Which share of Re replaced by Ru gives Re (hcp) a volume per atom of 13.697 Å³? A result within 0.060 Å³ counts as a hit. Runs are made with PBE in GPAW. Only a fixed set of settings is available. These are 0, 16.7, 66.7, 83.3 and 100 %.

At 16.7 %, the first run gives 14.708 Å³.
The result is above the target. We do not yet know the direction. A second run at 83.3 % gives 13.895 Å³.
A linear estimate from the last two runs points to about 100 %. We take the nearest setting, 100 %. The result is 13.716 Å³.
The tolerance is met. The search took three runs in total.